## Finding the thickness of a film with (100) faces that gives YVAl6 (I4mm) the density of states near the Fermi level we want

Our task is to find the thickness of a film with (100) faces at which YVAl6 (I4mm) has a density of states near the Fermi level of 0.60 states/eV per atom, within 0.02 states/eV per atom. We shall do this by running PBEsol calculations in GPAW 26.7.0. Each calculation has to use one of the settings listed here: 4, 6, 8 and 10 Å.

Our first calculation is at 6 Å. The result is 0.72 states/eV per atom.

This is above the target. To see which way to move, we need a second run, so we try 8 Å and get 0.59 states/eV per atom.

This is within the tolerance, so the search ends here.